We sought the strain along [001] under uniaxial stress at which the band gap of B3AsO6 (C2) reaches 4.58 eV within 0.01 eV, using LDA calculations in VASP. Calculations are available only at the following settings: 0, +1, +2 and +3 %.

We began at 0 %, which yields 4.60 eV.

A value above the target at the limiting setting restricted the search to the settings on the opposite side. Accordingly, +1 % was chosen for the second run, and it gave 4.55 eV. Although the target of 4.58 eV is bracketed by the results at the adjacent settings 0 % and +1 %, neither result lies within the tolerance. Of the two, 0 % comes closest, giving 4.60 eV. Interpolating linearly between them places the target near +0.4 %.